The task is to pick from 9 crystals of space group P-3m1 one whose elastic constant C33 is 695 GPa, to within 20 GPa. I run PET-OMAD-S calculations in UPET for one candidate after another. Here is the mean nearest-neighbour distance of each candidate as known from earlier calculations.

| candidate | mean nearest-neighbour distance (Å) |
|---|---|
| WMoN2 | 2.17 |
| Ti2MoN3 | 2.10 |
| ZrMo3C2N2 | 2.18 |
| Hf2MoN3 | 2.20 |
| CaMg2As2 | 2.72 |
| NbMo3N4 | 2.17 |
| Zr2MoN3 | 2.22 |
| HfTa5C6 | 2.23 |
| In2PdSi2 | 2.57 |

I choose using a trend from earlier results for crystals of space group P-3m1: where the mean nearest-neighbour distance is larger, the elastic constant C33 is mostly lower.

1. I begin with CaMg2As2 and get an elastic constant C33 of 82 GPa.
2. Since that falls short, I pick WMoN2, with the smaller mean nearest-neighbour distance of 2.17 Å. Its result is 683 GPa.

With this I have found the crystal for the target of 695 GPa after two runs.